# Finding the biaxial strain in the (001) plane that gives MnB (Cmcm) the density we want

Suppose we want the density of MnB (Cmcm) to be 6.714 g/cm³, give or take 0.020 g/cm³. What biaxial strain in the (001) plane is needed? Calculations with PBEsol, using Quantum ESPRESSO 7.5, will tell us. Runs are possible at 0, +1, +2 and +3 %, and at no other settings in between or beyond these.

We begin at 0 %, which gives 6.767 g/cm³.

At the moment the value is too high. It helps to recall that stretching a crystal usually lowers its density. Following this, we choose +1 %, and the result is 6.679 g/cm³.

So no available setting is close enough. The target of 6.714 g/cm³ lies between the results of the neighbouring settings 0 % and +1 %, both outside the tolerance. We report +1 % as the closest, with 6.679 g/cm³, and note that a straight line between the two results reaches the target at about +0.6 %.